# Which of the crystals that contain gallium has the mean nearest-neighbour distance we want

Here we have 13 crystals that contain gallium, and we want the one whose mean nearest-neighbour distance is 3.010 Å, give or take 0.030 Å. The mean nearest-neighbour distance of each candidate gets calculated with PBE in the unnamed code, one after the other. Each candidate comes with a known mean atomic mass:

```
candidate,structure,mean atomic mass (u)
Al3GaAs2P2,R3m,45.3
Al2Ga3AsN4,R3m,39.4
Sc7GaN8,C2/m,31.0
AlGaSbP,P3m1,62.4
Sc2GaInO6,Cm,37.0
AlGa2In3P6,Cm,58.1
La3Ga2TlPb3,P3,153.6
SrCa3LiGaAs4,Cm,58.4
Y3GaN4,R-3m,49.1
AlGaO3,cubic perovskite,28.9
AlGaIn3Sb3N2,Cm,83.4
Ta2GaMo,Heusler,131.9
SrZnGaPt,R3m,104.5
```

Going by earlier results for crystals that contain gallium, those whose mean atomic mass is higher mostly have a mean nearest-neighbour distance that is larger. That steers the next pick. The first candidate is AlGaSbP, and it gives 2.469 Å. Below the target. Next is Ta2GaMo, whose mean atomic mass is higher at 131.9 u, giving 2.795 Å. The result lies below the target. The next candidate therefore has a higher mean atomic mass, namely La3Ga2TlPb3 at 153.6 u, and gives 3.024 Å. So this is the crystal we were looking for.